# The density of Cu3Ag (C2/m) and the biaxial strain in the (001) plane needed to reach a given value

We now ask at which biaxial strain in the (001) plane the density of Cu3Ag (C2/m) reaches 9.583 g/cm³, to within 0.009 g/cm³, and we answer this with calculations using PBEsol in GPAW. The calculations, however, can be carried out only at -1.2, 0, +1.2 and +2.4 %, so any answer has to come from among these settings.

Starting at 0 %, we obtain 9.637 g/cm³.

So far the result is too high. Physics tells us that stretching a crystal usually lowers its density, and following that hint we move to +2.4 %, where the value comes out at 9.535 g/cm³.

A straight line through the last two runs reaches the target at about +1.3 %. The nearest available setting is +1.2 %, which gives 9.580 g/cm³.

Since this is within the tolerance of the target, the search ends at this point.

The following table brings together the runs from the preceding discussion, arranged in the order in which they were done.

```
strain (%)  density (g/cm³)
0                     9.637
2.4                   9.535
1.2                   9.580
```